Problem: find the pressure for which the calculated lattice parameter c of W2MoO9 (P4/mmm) lies within 0.0050 Å of 11.5474 Å. Method: MACE-MPA-0, in MACE. Only the following settings are available for runs: 0, 1.5, 3 and 6 GPa.

At 0 GPa, the starting point, the result is 11.5741 Å. Here pressure usually shortens the lattice parameters. With the value so far too high, that places the next run at 3 GPa, and the result there is 11.5182 Å. If the value changes linearly, the target lies at about 1.4 GPa. So we take 1.5 GPa, the nearest setting, and find 11.5457 Å. This result is close enough to the target of 11.5474 Å, and we stop here after three runs.

It helps to see all the runs together. The table gives them in the order in which they were done.

| pressure (GPa) | c (Å) |
|---|---|
| 0 | 11.5741 |
| 3 | 11.5182 |
| 1.5 | 11.5457 |